The target is a band gap of 2.16 eV for Cs2Pb2I3Cl3 (P-4m2), within 0.05 eV. The setting to vary is pressure. Each run uses HSE06 in VASP 6.6.1. The geometries were not relaxed in this step. They had been relaxed with PBE before. The settings at which a calculation may be performed are restricted to 0, 1.5, 3 and 6 GPa.

The first result is 2.07 eV. It comes from the run at 6 GPa.

The first value was too low. It came from a setting at the end of the range. Every other setting lies on the same side. We try 3 GPa and get 2.33 eV.

Between 3 GPa and 6 GPa there is no other setting. The target, 2.16 eV, falls between their results. Neither is close enough. The best result is 2.07 eV, from 6 GPa. Interpolating linearly gives an estimate of about 5.0 GPa.